Problem: from 11 crystals of four elements, find a crystal with a mean nearest-neighbour distance of 2.453 Å (tolerance 0.030 Å). The mean nearest-neighbour distance is computed with SevenNet-0 in SevenNet for one candidate at a time. Known mean atomic masses of the candidates:

```
candidate    structure  mean atomic mass (u)
K2YAuCl6         Fm-3m                    58
SrMnAgAs2        I-4m2                    80
InCu2BTe4          I-4                    95
MnNi5PdPt         Pmmm                    81
Na2TaNbS6           R3                    51
Ba2CuWO6        I4/mmm                    62
CoPdPt2Si4          Pm                    83
TiNiSiGe            Pm                    52
Mg2Fe3Co3C2       P4mm                    42
Ti4SN4O             Cm                    30
Li3LaSeC          P3m1                    42
```

For crystals of four elements, earlier results indicate that a higher mean atomic mass mostly goes with a larger mean nearest-neighbour distance. The search uses this relation. The calculation for Na2TaNbS6, the first candidate, gives a mean nearest-neighbour distance of 2.392 Å. The value is too low. Moving to a higher mean atomic mass, we calculate K2YAuCl6, whose mean atomic mass is 58 u, and obtain 2.876 Å. Linear estimate from the last two results: the target should lie at a mean atomic mass near 52 u. The closest remaining candidate is TiNiSiGe, with 52 u. Its result is 2.453 Å. The search ends with TiNiSiGe, which gives 2.453 Å, close enough to 2.453 Å. This took three runs.